### Choosing the biaxial strain in the (001) plane that gives Al5Cu3Pt2 (P4/mmm) a wanted in-plane stress

We look for the biaxial strain in the (001) plane at which Al5Cu3Pt2 (P4/mmm) has an in-plane stress of 1.3 GPa. A deviation of up to 0.2 GPa is accepted. The calculations use r2SCAN in the unnamed code. Runs can be carried out at -1.5, -0.75, +0.75 and +1.5 % and at no other settings.

The search starts at -0.75 %. The result is -1.2 GPa.

At this point the value is too low. The relevant fact is that more stretching needs more tensile stress. This points to +0.75 % as the next setting. The run gives 1.4 GPa.

This value is close enough to 1.3 GPa. The search ends after two runs.

If we interpolate between the runs, exactly 1.3 GPa corresponds to about +0.692 %.